### Screening crystals that contain iron for a target value of the Fermi velocity

Among 12 crystals that contain iron, one is sought whose Fermi velocity equals 4.15 ×10⁵ m/s within 0.07 ×10⁵ m/s. The candidates are calculated one after the other with LDA in PySCF 2.15.1. The crystal structures had been relaxed with PBEsol before these calculations.

Already known for all candidates is the mean atomic mass, listed in the table below.

| candidate | mean atomic mass (u) |
|---|---|
| FeCo3 (Cu3Au type) | 58.16 |
| FePd (P-3m1) | 81.13 |
| AlFe (CsCl type) | 41.41 |
| MnFePt2 (Pmmm) | 125.24 |
| FeO (NiAs type) | 35.92 |
| FeNi (CsCl type) | 57.27 |
| FeCo (CsCl type) | 57.39 |
| Fe2NiPt (Pmmm) | 91.37 |
| FeNiPt (P3m1) | 103.21 |
| Fe3Ge (Cu3Au type) | 60.04 |
| FePt (P4/mmm) | 125.46 |
| FeO (rock salt) | 35.92 |

Since earlier results for crystals that contain iron show that a higher mean atomic mass mostly accompanies a higher Fermi velocity, this relation serves as a guide in choosing among the candidates.

Starting with FeCo, the calculated Fermi velocity is 3.40 ×10⁵ m/s.

To raise the result, the search moves to a higher mean atomic mass: FePd, with 81.13 u, gives 2.94 ×10⁵ m/s.

The value for FePd departs from the target, contrary to expectation from the mean atomic mass. Other factors evidently play a part. The search proceeds. Since the value is too low, a candidate with a higher mean atomic mass is chosen, namely FePt (125.46 u). The calculation gives 5.15 ×10⁵ m/s.

A straight line through the last two results puts the target at a mean atomic mass of about 105.40 u. Of the crystals left, FeNiPt comes nearest, with 103.21 u. It gives 4.14 ×10⁵ m/s.

The result matches the target of 4.15 ×10⁵ m/s within the tolerance, so this crystal is the one looked for, found after four runs.